Screening of crystals of three elements for a chosen mean nearest-neighbour distance

Which of 9 crystals of three elements comes to a mean nearest-neighbour distance of 2.3915 Å, within 0.0400 Å? Calculations with LDA in the unnamed plane-wave code, made one candidate at a time, answer this. Below, each candidate is listed with its mean atomic mass, which is already known.

```
candidate     structure  mean atomic mass (u)
CoNiSi     half-Heusler                  48.6
Pd2AsP3              P1                  63.4
In16Se11S            Pm                  97.8
GaAlSb2              Cm                  85.1
ScPO4               I-4                  23.3
Ba2Ge5Sn           Amm2                  94.6
ZrSiO4         I4_1/amd                  30.6
Co3Si4Ge             R3                  45.2
ZnCdTe2             R3m                 108.2
```

The choice was guided by earlier results for crystals of three elements, in which a higher mean atomic mass mostly came with a larger mean nearest-neighbour distance.

A first calculation for ZrSiO4 gave 1.7004 Å. With the result too low, a higher mean atomic mass was called for, and GaAlSb2 (85.1 u) came next, giving 2.6240 Å. A straight line through the last two results put the target at a mean atomic mass of about 71.4 u. Of the remaining candidates, Pd2AsP3 came nearest (63.4 u) and gave 2.2556 Å. The search produced no crystal with the desired property. The closest value, 2.2556 Å, was obtained for Pd2AsP3. According to the computed results and the selection rule, a suitable crystal should have a mean atomic mass between 63.4 u and 85.1 u, but none of the candidates still untried has a mean atomic mass in that range.